Films with (111) faces: search by ionisation energy

The task is to find, among 12 films with (111) faces, one with an ionisation energy within 0.20 eV of 7.18 eV. Each candidate requires a separate HSE06 calculation in VASP. Crystal structures were relaxed beforehand with PBEsol.

Known band gap of the candidates (earlier calculations):

\begin{tabular}{lrrr}
\hline
candidate & crystal structure & film & band gap (eV) \\
\hline
CaF2(111) & fluorite & 12.5 Å & 8.58 \\
Ge3Br(111) & – & 10 Å, H-capped, Br at the surface & 0.96 \\
Ge4Br(111) & – & 13 Å, H-capped, Br at the surface & 0.91 \\
SrF2(111) & fluorite & 13.3 Å & 8.25 \\
Si3Cl(111) & – & 9 Å, H-capped, Cl at the surface & 1.62 \\
Cs2GeCl6(111) & Fm-3m & 11.8 Å & 3.70 \\
Ag2O(111) & Pn-3m & 10.9 Å & 1.50 \\
Si(111) & diamond & 15.7 Å, H-capped & 1.51 \\
Sr3Cl2F4(111) & – & 10 Å, Cl at the surface & 6.92 \\
Si3H(111) & – & 9 Å, H-capped, H at the surface & 1.79 \\
Ge3F(111) & – & 10 Å, H-capped, F at the surface & 0.93 \\
Cs2TiCl6(111) & Fm-3m & 11.8 Å & 3.73 \\
\hline
\end{tabular}

Rule from earlier results, limited to films with (111) faces: a larger band gap mostly goes with a higher ionisation energy. This rule guides the choice. The first run, on CaF2(111), yields 9.66 eV. The result exceeds the target. The next candidate has a smaller band gap: Cs2TiCl6(111) (3.73 eV), giving 7.57 eV. A straight line through the last two results puts the target at a band gap of about 2.82 eV. Of the crystals left, Cs2GeCl6(111) comes nearest, with 3.70 eV, and gives 7.54 eV. The value is above the target, which calls for a smaller band gap. Si3H(111), at 1.79 eV, gives 5.23 eV. For the target of 7.18 eV, the results so far and the search rule place the band gap of the wanted crystal between 1.79 eV and 3.70 eV. None of the untried candidates falls within these bounds. The nearest value found was 7.54 eV, for Cs2GeCl6(111).